The task is to find the biaxial strain in the (110) plane that brings the strain normal to the plane of LaAlO3 (cubic perovskite) to 1.75 %, within 0.20 %. Calculations with PET-OMat-S in UPET answer it. At present the workflow accepts just the settings -3, -1.5, +1.5 and +3 %.

Our first run uses +1.5 % and returns −0.79 %. The last run leaves the value too low. It is known that a crystal that is stretched in a plane usually gets thinner across it. Accordingly, the next run takes −1.5 %, giving 0.84 %. A linear estimate from the last two runs puts the target near −3.2 %. We run the nearest available setting, −3 %, and get 1.73 %. This falls within the tolerance, which completes the search in three runs.